### Which biaxial strain in the (010) plane gives TiWO4 (Cmmm) the wanted mean nearest-neighbour distance

r2SCAN calculations in the unnamed plane-wave code are used to find at which biaxial strain in the (010) plane the mean nearest-neighbour distance of TiWO4 (Cmmm) equals 1.982 Å, within 0.001 Å. The accessible settings are limited to 0, +1, +2 and +3 %, and no intermediate values can be run.

At +3 %, the first run gives 1.998 Å. At this stage the value is too high. Given that stretching a crystal usually moves its atoms apart, +1 % is the setting to try next, and it gives 1.982 Å. This is within the tolerance of the target, and the search ends.